The goal is an in-plane stress of 4.9 GPa for NbW2 (I4/mmm), within 0.5 GPa. We look for the biaxial strain in the (001) plane that gives it. The runs use PET-MAD-S 1.6 in UPET. The catch is that runs exist for -1.6, -0.8, +0.8 and +1.6 % and for nothing in between.

First try: +0.8 %. That gives 2.6 GPa.

The value came out too low. What we know is that more stretching needs more tensile stress. So +1.6 % is the sensible next step. It gives 5.1 GPa. That is close enough to the target. The search took two runs.